We wish to determine the biaxial strain in the (100) plane that brings the density of TiNbO4 (Cmmm) to 5.41 g/cm³, to within 0.01 g/cm³. The calculations are made in UPET with PET-OMAD-S. The calculations can be carried out only at the following settings: -3, -2, -1 and 0 %.

A first calculation is made at 0 %. The result is 5.15 g/cm³. The value so far is too low. We know that stretching a crystal usually lowers its density, so the next setting to try is −1 %. It gives 5.24 g/cm³.

If we draw a straight line through the last two runs, it meets the target at roughly −2.9 %. We therefore take the nearest available setting, −3 %, and obtain 5.41 g/cm³. Since this value is close enough to the target of 5.41 g/cm³, the search is complete. It took three runs.